Search across 9 crystals of space group P-43m that contain nitrogen. Target estimated Vickers hardness: 13.6 GPa ± 0.5 GPa. Each candidate is run with PET-MAD-S 1.6 in UPET.

For each candidate, formation energy is already known from earlier calculations:

```
candidate  formation energy (eV/atom)
In4P3N                          -0.21
In4PN3                          -0.06
In4AsN3                         -0.01
Al4PN3                          -1.13
Ga3InN4                         -0.49
Al4P3N                          -0.77
GaIn3N4                         -0.22
InB3N4                          -0.30
B4PN3                           -0.61
```

For crystals of space group P-43m that contain nitrogen, a higher formation energy has mostly gone with a lower estimated Vickers hardness in earlier results. That trend steers the selection. In4P3N is run first and gives 4.5 GPa. Result too low. Next candidate Ga3InN4, formation energy -0.49 eV/atom, lower than before. Result 13.9 GPa. This crystal meets the target within tolerance. The search stops here.